### Finding the biaxial strain in its plane that gives PtTe2 (single layer) a target maximum zone-centre phonon frequency without LO shift

You vary the biaxial strain in its plane for PtTe2 (single layer) until its maximum zone-centre phonon frequency without LO shift comes to 175 cm⁻¹ within 1 cm⁻¹. The calculations run in Quantum ESPRESSO with PBEsol. You can run the calculation only at 0, +1, +2 and +4 %.

A first calculation at 0 % gives 189 cm⁻¹. The first value is too high, and the setting behind it already lies at the edge of the range. The remaining candidates all lie on one side, and +2 % comes next. It yields 182 cm⁻¹.

A linear estimate from the last two runs points to about +4.0 %. You take the closest setting, +4 %, and get 175 cm⁻¹. That meets the target within the tolerance. The search ends here, after three runs.